Finding the strain along [001] under uniaxial stress that gives LaAlO3 (I4/mcm) a wanted density

We want the density of LaAlO3 (I4/mcm) to come to 6.322 g/cm³, within 0.004 g/cm³, by changing the strain along [001] under uniaxial stress. Calculations with PBE in Quantum ESPRESSO show when it does. The choice is limited to -1, 0, +1 and +2 %, the only settings at which runs can be made.

We start at 0 % and get 6.349 g/cm³. So far the result is too high. We know that stretching a crystal usually lowers its density, so we move to +1 % and get 6.323 g/cm³. 6.323 g/cm³ at +1 % meets the target. In total we needed two runs.